For BaSrHf2O6 (P4/mmm), we vary the biaxial strain in the (100) plane and calculate the density with SevenNet-0 in SevenNet until it meets 7.64 g/cm³, within 0.02 g/cm³. The available runs cover -1, 0, +1 and +2 % and no other settings.

The first run, at -1 %, gives 7.87 g/cm³. The current result is too high, and stretching a crystal usually lowers its density. The next run therefore uses 0 % and yields 7.76 g/cm³. From a linear estimate on the last two points, the target lies at about +1.1 %. The run at the nearest setting, +1 %, gives 7.64 g/cm³. This lies within the tolerance of the target, so the search ends here.